### Which of the crystals of space group Pm-3m that contain carbon comes closest to the wanted maximum zone-centre phonon frequency without LO shift

We want to find, among 10 crystals of space group Pm-3m that contain carbon, one whose maximum zone-centre phonon frequency without LO shift is 441 cm⁻¹ to within 10 cm⁻¹. Each candidate is calculated in turn with PET-OMat-S in UPET.

From previous calculations we already know the bulk modulus of each candidate. These values are listed here.

```
candidate  bulk modulus (GPa)
Sc4CN3                 179.85
Sc3SnC                 101.76
Mn4C                   226.01
NbV3C4                 271.41
AlFe3C                 216.52
LiCo3C                 167.83
InFe3C                 131.41
Gd3SbC                  74.94
Sc3AlC                  97.81
GaFe3C                 200.36
```

Earlier results for crystals of space group Pm-3m that contain carbon show that those with a higher bulk modulus mostly have a higher maximum zone-centre phonon frequency without LO shift, and this guides which candidate to try next.

Starting with InFe3C, the maximum zone-centre phonon frequency without LO shift is 569 cm⁻¹. The target lies below this value. The next crystal should have a lower bulk modulus, and Gd3SbC, at 74.94 GPa, is chosen. Its result is 339 cm⁻¹. Fitting a straight line through the two most recent results gives a bulk modulus of about 99.98 GPa, and the nearest remaining candidate, Sc3SnC at 101.76 GPa, yields 495 cm⁻¹. The linear estimate from the last two results is a bulk modulus of about 92.48 GPa, so we take Sc3AlC, whose bulk modulus of 97.81 GPa is nearest among those left. It gives 443 cm⁻¹. This crystal meets the tolerance, and the search closes after four runs.